Among 11 crystals that contain silicon, which one has a shear modulus of 46.6 GPa, within 4.0 GPa? We calculate the shear modulus one candidate at a time with PET-OMAD-S in UPET.

From earlier calculations we already know the volume per atom of each candidate, which is listed here:

```
candidate      structure  volume per atom (Å³)
Pd3Pt5Si4Ge4          Cm                  15.4
ZrTiMo2Si4            Pm                  14.7
Re2Si             I4/mmm                  13.4
SiSn2Pb             P3m1                  32.1
HfTi3Si2Ge2           Pm                  15.6
MoSiN2              R-3m                   8.8
BaLaAl2Si2          P6mm                  24.9
Ti4PdPt3SiSn3        R3m                  18.6
Si5Ge4Sn3C4         P3m1                  17.4
Si5Sn              I-4m2                  22.1
W4SiGe7             Imm2                  14.7
```

We lean on earlier results for crystals that contain silicon here, which show that those with a larger volume per atom mostly have a lower shear modulus.

1. The first candidate is W4SiGe7, with a shear modulus of 142.1 GPa.
2. The result is too high, so a crystal with a larger volume per atom comes next: BaLaAl2Si2, with a volume per atom of 24.9 Å³. It gives 32.8 GPa.
3. The linear estimate from the last two results is a volume per atom of about 23.6 Å³. Of those left, Si5Sn is nearest, with 22.1 Å³, and it comes out at 37.8 GPa.
4. A straight line through the last two results puts the target at a volume per atom of about 17.2 Å³. Among the candidates left, Si5Ge4Sn3C4 comes nearest with 17.4 Å³, and it gives 47.1 GPa.

So the search stops here, since this crystal is the one we were after, found after four runs.